We look for a crystal with a minimum optical phonon frequency of 24 cm⁻¹, give or take 4 cm⁻¹, among 10 crystals of space group P4_2/mnm. The minimum optical phonon frequency is computed for one candidate after another, with PET-OMAD-S in UPET.

Earlier calculations give the volume per atom of each candidate, listed below.

| candidate | volume per atom (Å³) |
|---|---|
| CuO | 11.600 |
| WO2 | 10.979 |
| InP | 26.816 |
| GeO2 | 9.418 |
| SiO2 | 7.864 |
| MgO | 12.463 |
| TiS2 | 18.899 |
| GaP | 21.179 |
| WS2 | 18.034 |
| SnO2 | 12.181 |

Past results for crystals of space group P4_2/mnm point the way: a larger volume per atom has mostly come with a lower minimum optical phonon frequency, and the choice follows from that.

To start, we calculate WO2 and get 143 cm⁻¹. Being too high, this points towards a larger volume per atom. The candidate GaP, with a volume per atom of 21.179 Å³, gives 31 cm⁻¹. The result is too high, so the next volume per atom should be larger. InP has 26.816 Å³. It gives 22 cm⁻¹. That matches the target of 24 cm⁻¹, and the search ends after three runs.